The question is which of 12 mercury-doped crystals has a substitution energy of 0.49 eV within 0.05 eV. To answer it, we calculate the substitution energy with PET-OMAD-S in UPET, taking the candidates one by one. Each candidate's distance to the site's neighbours is already available from earlier calculations, and the table below sets these values out.

| candidate | crystal structure | defect | mean distance to neighbours (Å) |
|---|---|---|---|
| In | fcc | Hg-doped, cell of 27 atoms | 3.2878 |
| Al4Ga4Sb5As3 | Cm | Hg-doped, cell of 32 atoms | 2.6851 |
| ZnTe | wurtzite | Hg-doped, cell of 36 atoms | 2.7826 |
| GaCuS2 | I-42d | Hg-doped, cell of 32 atoms | 2.5095 |
| Al2CdSe4 | I4_1/amd | Hg-doped, cell of 28 atoms | 2.6088 |
| GaCu6Sn | P-6m2 | Hg-doped, cell of 48 atoms | 2.7254 |
| Ga3AgAs2Se2 | P-4m2 | Hg-doped, cell of 32 atoms | 2.6579 |
| Ti3Al8Mo | Imm2 | Hg-doped, cell of 24 atoms | 2.8287 |
| LiGaAg2 | Heusler | Hg-doped, cell of 32 atoms | 2.8238 |
| AlIn4Sb4As | R3m | Hg-doped, cell of 30 atoms | 2.7590 |
| KGa3 | F222 | Hg-doped, cell of 24 atoms | 2.7868 |
| AlIn2As3 | Imm2 | Hg-doped, cell of 30 atoms | 2.6119 |

Our choice is guided by earlier results for mercury-doped crystals, in which a larger distance to the site's neighbours mostly went along with a lower substitution energy. The first candidate is Hg-doped AlIn2As3, and the calculation gives a substitution energy of 1.42 eV. Since the result is too high, Hg-doped Ti3Al8Mo comes next. Its distance to the site's neighbours of 2.8287 Å is larger. The calculation gives 0.52 eV. Since this is within the tolerance of the target, this crystal is the one we were looking for.